A crystal with a density of 4.50 g/cm³, within 0.20 g/cm³, is sought among 9 crystals of space group F222. One candidate at a time is calculated with r2SCAN in the unnamed code.

For all candidates, the mean atomic mass is known in advance, as listed below.

| candidate | mean atomic mass (u) |
|---|---|
| Na4SeSO8 | 23.6 |
| Si3GePb2 | 95.2 |
| WSiGe | 94.9 |
| TiVSi2Ge2 | 50.0 |
| Ta2Si3Ge | 86.5 |
| TiVGe4 | 64.9 |
| Pd2Si3Ge | 61.6 |
| TaNbSi4 | 64.4 |
| TiWSi4 | 57.3 |

Earlier results for crystals of space group F222 show that those with a higher mean atomic mass mostly have a higher density. This guides the choice among the candidates.

Candidate 1 is TiVGe4. Its density is 7.13 g/cm³. Since the value is too high, TiVSi2Ge2 is taken next for its lower mean atomic mass of 50.0 u. The result is 5.88 g/cm³. This result is too high, so the next candidate should have a lower mean atomic mass. It is Na4SeSO8, with a mean atomic mass of 23.6 u, and gives 2.98 g/cm³. The search ended without a match after three runs. Based on the results so far and the search rule, the sought crystal should have a mean atomic mass between 23.6 u and 50.0 u. None of the untried candidates falls in this range. The closest result was that of TiVSi2Ge2, with 5.88 g/cm³.